Among 10 crystals of space group R3m, the aim is a volume per atom of 13.998 Å³ within 0.900 Å³. Candidates are calculated one after another with PBE in Quantum ESPRESSO. For each candidate, the table gives the known mean atomic mass.

```
candidate   mean atomic mass (u)
LiAlO2                      16.5
MgHgPb3Te5                 148.4
Ga3In2Sb5                  104.8
Ta4C3                      108.5
Ga5As2P3                    59.1
NbBC2                       31.9
VBC2                        21.4
Mg3SiO5                     20.1
Sc4GaN5                     32.0
AlCu3Pt                     82.5
```

For crystals of space group R3m, earlier results point to a trend: a higher mean atomic mass mostly comes with a larger volume per atom. The choice of candidates follows it.

1. Starting with VBC2, the calculation gives 8.970 Å³.
2. The next candidate, Ga5As2P3, has a higher mean atomic mass (59.1 u), as the last result was too low. It gives 21.971 Å³.
3. The last two results, joined by a straight line, point to a mean atomic mass of about 36.0 u. Taking Sc4GaN5 (32.0 u), the closest remaining, gives 14.043 Å³.

The target of 13.998 Å³ is met within the tolerance by this crystal, and no further candidates are needed.